## Finding the biaxial strain in the (010) plane that gives NaO (Immm) a target effective hole mass

I look for the biaxial strain in the (010) plane that gives NaO (Immm) an effective hole mass of 2.837 mₑ, within 0.009 mₑ. Method: PBEsol, run in Quantum ESPRESSO. The structures were relaxed beforehand with PBE. Runs are possible at -3.6, -2.4, -1.2 and 0 % only.

I begin with -2.4 % and get 2.703 mₑ. Below the target. To find the direction, I add a run at -3.6 %. It gives 2.660 mₑ. Further from the target than before. I switch sides and run -1.2 %, which gives 2.774 mₑ. The last two points, joined by a straight line, put the target near +0.1 %. Closest available: 0 %. It gives 2.834 mₑ. This is close enough to 2.837 mₑ. The search ends after four runs.

Below are all runs, in the order in which I ran them.

```
strain (%)  hole mass (mₑ)
-2.4                 2.703
-3.6                 2.660
-1.2                 2.774
0                    2.834
```